Finding the right thickness of a hydrogen-capped film with (001) faces for a chosen band gap in Si (diamond)

Our target is a band gap of 1.12 eV for Si (diamond), within 0.06 eV, and the setting to vary is the thickness of a hydrogen-capped film with (001) faces. Each run is an LDA calculation in VASP. The crystal structures had already been relaxed with PBEsol before these calculations were made. Only certain settings are open to the calculations here, namely 5.4, 10.9, 16.3 and 21.8 Å.

Starting at 21.8 Å, we obtain 0.69 eV.
The search began at an extreme setting, and the result came out too low. That leaves settings on one side only. Trying 10.9 Å next gives 1.08 eV.
That is within the tolerance, so the search stops here.